The mean nearest-neighbour distance of AlGa6Sb7 (Imm2) as a function of pressure

At what pressure does the mean nearest-neighbour distance of AlGa6Sb7 (Imm2) reach 2.58 Å within 0.01 Å? Runs with LDA in CP2K settle this. Calculations are available only at 0, 1.5, 3 and 6 GPa, so the answer must be chosen from these settings.

A first calculation at 0 GPa yields 2.62 Å. It is known that pressure usually brings the atoms closer together. The present value is too high, so the search moves to 1.5 GPa and obtains 2.60 Å. A straight line through the two latest results gives about 3.0 GPa for the target. The nearest available setting, 3 GPa, yields 2.58 Å. This agrees with the target of 2.58 Å within the tolerance, so the search ends after three runs.